At which share of W replaced by Ta does the lattice parameter a of Re3W4 (I4mm) reach 3.1602 Å, within 0.0006 Å? Calculations with PET-OMat-S in UPET 0.3.1 answer this. Values are available at 0, 5, 12.5 and 25 %. Other settings have no entries.

At 12.5 %, the first run gives 3.1631 Å. This is above the target, and the direction is not yet known. The next run is at 5 % and gives 3.1599 Å. This is close enough to 3.1602 Å. The search is complete.